We seek the strain along [1-100] under uniaxial stress at which Co (hcp) has a mean nearest-neighbour distance of 2.4730 Å, to within 0.0008 Å. The answer comes from MACE-MPA-0 calculations run in MACE 0.3.16. Calculations are available only at -2.4, -1.6, -0.8 and 0 %.

Starting at -0.8 %, the calculation returns 2.4754 Å.

So far the value is too high. The relevant fact is that stretching a crystal usually moves its atoms apart. Accordingly, -1.6 % is tried next. Its result is 2.4714 Å. No available setting meets the target of 2.4730 Å. The results for -1.6 % and -0.8 % lie on either side of it. -1.6 % comes closest, at 2.4714 Å. Linear interpolation places the target near -1.28 %.